### Matching a wanted linear thermal expansion coefficient at 300 K across crystals that contain fluorine

Among 9 crystals that contain fluorine, the aim is to find a crystal with a linear thermal expansion coefficient at 300 K of 24.9 ×10⁻⁶/K, within 0.2 ×10⁻⁶/K. Each candidate is calculated in turn, using r2SCAN in VASP 6.6.1.

The table below lists the shear modulus of each candidate, as known from earlier calculations.

```
candidate	structure	shear modulus (GPa)
Ca3PbF8	Pm-3m	37
Ca3CdF8	Pm-3m	42
CaCdF4	P4/mmm	39
CaPbF4	P4/mmm	33
CaCd3F8	Pm-3m	37
PbF2	fluorite	25
CdF2	fluorite	35
CaPb3F8	Pm-3m	29
CaF2	Pnma	36
```

For crystals that contain fluorine, a higher shear modulus has mostly been found together with a smaller linear thermal expansion coefficient at 300 K in earlier results. The search uses this to decide which candidate to calculate next.

The first candidate is CaCd3F8, whose linear thermal expansion coefficient at 300 K comes out as 15.9 ×10⁻⁶/K.

Since the result lies below the target, a crystal with a lower shear modulus is taken next: PbF2, at 25 GPa, which gives 24.8 ×10⁻⁶/K.

This crystal is therefore the one the search was looking for, and the search ends after two runs.